# Finding the shear strain ε_xy at which C (diamond) reaches a target minimum direct gap

We want the shear strain ε_xy at which C (diamond) has a minimum direct gap of 5.33 eV. A tolerance of 0.03 eV is allowed. The runs use PBE in the unnamed code. The available settings are 0, +0.29, +0.57, +0.86, +1.14, +1.43, +1.71 and +2 %. No other values can be run.

Starting at +0.57 % gives 5.41 eV. Too high. With one point the direction is unclear. A second run at +1.71 % gives 5.05 eV.

A straight line through the last two runs reaches the target at about +0.82 %. The nearest available setting is +0.86 %. It gives 5.32 eV. That is close enough to 5.33 eV. We stop here.

Table of runs, in the order made:

```
strain (%)  minimum direct gap (eV)
0.57                           5.41
1.71                           5.05
0.86                           5.32
```